Search over pressure for SrF2 (fluorite). Target volume per atom: 13.642 Å³ ± 0.100 Å³. Method PBEsol, program Quantum ESPRESSO. We can compute at 0, 5, 10, 15 and 20 GPa, and at no setting in between.

First run at 5 GPa gives 14.934 Å³.

As pressure lowers the volume per atom, a value that is too high calls for a step toward 15 GPa. That run gives 13.702 Å³.

That meets the target of 13.642 Å³ within tolerance. Search closed after two runs.